Using PBEsol in VASP 6.6.1, I searched for the strain along [0001] under uniaxial stress at which ErSc (WC type) has a transverse strain of 0.179 %, within 0.030 %. The answer has to come from runs at -1.5, -0.75, +0.75 and +1.5 %, as I cannot run at any other setting.

I started at −1.5 %, which gives 0.268 %.
The current value is too high. From physics, a crystal that is stretched in one direction usually shrinks across it. The next setting is therefore +0.75 %, and there the value is −0.116 %.
A straight line through the last two runs reaches the target at about −0.98 %. The nearest setting available is −0.75 %, which gives 0.167 %.
With this result the search is finished, after three runs in total.

All runs are collected in the following table in the order in which they were carried out.

```
strain (%)  transverse strain (%)
−1.5                        0.268
0.75                       −0.116
−0.75                       0.167
```